Question: which of 11 crystals of space group P-6m2 reaches a density of 6.044 g/cm³, within 0.100 g/cm³? I answer it one calculation at a time, with PBE in VASP 6.6.1.

The mean atomic mass is known in advance for all candidates:

```
candidate      mean atomic mass (u)
MgCr6Al2GaAs3                  52.7
Mn2SbCl                        66.8
Zn3Ag                          76.0
Ir4SiGe                       144.9
Cu5Sn3                         84.2
SrAlGe                         62.4
Al6CoAu                        52.2
Zn6GaSb                        73.0
Nb2CO                          53.5
TaV2MoP4                       62.8
Co2PI                          68.9
```

Previous results for crystals of space group P-6m2 link mean atomic mass and density. Those with a higher mean atomic mass mostly have a higher density, and I choose on that basis.

1. I start with Zn3Ag. Its density comes out at 8.049 g/cm³.
2. That is above the target. Next is SrAlGe, with a lower mean atomic mass of 62.4 u. Result: 4.024 g/cm³.
3. A linear estimate gives a mean atomic mass of about 69.2 u. Among the remaining candidates, Co2PI is closest with 68.9 u. It gives 7.161 g/cm³.
4. Linear estimate: the target lies near a mean atomic mass of 66.6 u. The closest remaining candidate is Mn2SbCl (66.8 u), which gives 4.951 g/cm³.

I made four runs in total and found nothing. Judging by those results and the search rule, the wanted mean atomic mass lies between 66.8 u and 68.9 u. I have no untried candidate there. The closest I got was 4.951 g/cm³, for Mn2SbCl.